Which strain along [0001] under uniaxial stress gives ZnHgS2 (P3m1) a maximum zone-centre phonon frequency without LO shift of 317 cm⁻¹, within 1 cm⁻¹? We find out by calculation with PET-MAD-S 1.6 in UPET 0.3.1. Runs are available only at -1.6, -0.8, 0, +0.8 and +1.6 %.

The first run, at 0 %, gives 323 cm⁻¹. We are above the target. To learn the direction, a second run is needed. At +1.6 % it gives 317 cm⁻¹. This falls within the tolerance. No further runs are needed.